Which biaxial strain in the (001) plane gives SiSn3C4 (P-43m) the mean nearest-neighbour distance I want

To find the biaxial strain in the (001) plane at which the mean nearest-neighbour distance of SiSn3C4 (P-43m) comes to 2.0141 Å, give or take 0.0010 Å, I did a series of PBEsol runs in Quantum ESPRESSO. I have -0.75, 0, +0.75 and +1.5 % to choose from when setting up runs, and nothing in between.

At 0 % the result is 2.0175 Å. The result so far is too high. Since stretching a crystal usually moves its atoms apart, I moved to -0.75 %, which gives 2.0115 Å. Result of the search: no setting fits. 2.0141 Å falls between the results for the neighbouring settings -0.75 % and 0 %, outside the tolerance of both. Closest is -0.75 % (2.0115 Å). A straight line through the two results crosses the target at about -0.42 %.